Pt2SiGe (Pmn2_1): the pressure that gives a chosen density

This search looks for the pressure that gives Pt2SiGe (Pmn2_1) a density of 13.008 g/cm³, within 0.060 g/cm³. All runs use PBE in VASP 6.6.1. The available settings are 0, 5, 10 and 20 GPa. No others can be run.

Starting point: 0 GPa. Result: 12.647 g/cm³. Current value: too low. Since pressure raises the density, the search moves toward 5 GPa. The run at 5 GPa gives 13.025 g/cm³.

The target was 13.008 g/cm³. This result is within the tolerance. No further runs are needed. By interpolation, the setting for exactly 13.008 g/cm³ is about 4.78 GPa.